A search was made for the strain along [001] under uniaxial stress that brought the uniaxial stress of Ba2TiSnO6 (Pmm2) to −2.87 GPa, within 0.30 GPa, using calculations with PET-OMAD-S in UPET 0.3.1. Only the settings -1.6, -0.8, +0.8 and +1.6 % were accessible to the calculations.

At +0.8 %, the initial calculation yielded 1.24 GPa.

The current value was too high, and because more stretching needs more tensile stress, the search turned to the side this implied. At −0.8 % the result was −1.38 GPa.

The last two results, joined by a straight line, pointed to roughly −1.71 %. Since −1.6 % was the nearest available setting, the run was made there, giving −2.86 GPa.

As this was within the tolerance, the search stopped at that point.